Target: a mean nearest-neighbour distance of 2.3916 Å ± 0.0008 Å for NiPt3Si4 (Pm), by adjusting the biaxial strain in the (010) plane. Calculations: PET-OMat-S, UPET. The calculations can be run at -2, -1, 0, +1 and +2 % and at no other settings.

A first run at 0 % yields 2.3872 Å. Stretching a crystal usually moves its atoms apart. With the value so far too low, the search continues at +1 %, which yields 2.3916 Å. The result lies within the tolerance, and the search ends after two runs.